Which of 13 crystals of space group P4_2/mnm has a volume per atom of 11.895 Å³, within 0.300 Å³? We calculate the volume per atom with SevenNet-l3i5 in SevenNet, one candidate at a time. The table below gives the mean atomic mass of each candidate, which we know beforehand.

```
candidate  mean atomic mass (u)
NiF2                       32.2
V8N                        46.8
Ta2CdO6                    63.4
Ta                        180.9
MgNb2O6                    34.0
VO2                        27.6
Na3AuO3                    44.8
CuBi2O6                    64.2
In3Co                     100.8
Li2TiF6                    19.5
NbO2                       41.6
CoGe3                      69.2
MgTa2O6                    53.6
```

When we look at earlier results for crystals of space group P4_2/mnm, a higher mean atomic mass tends to go with a larger volume per atom. That gives us a sensible way to choose.

We start with NiF2. The calculation gives 11.495 Å³.

Since the value falls short, we look for a higher mean atomic mass. MgNb2O6 has 34.0 u, and its result is 11.910 Å³.

We are now close enough to the target of 11.895 Å³, and this crystal is the one we wanted.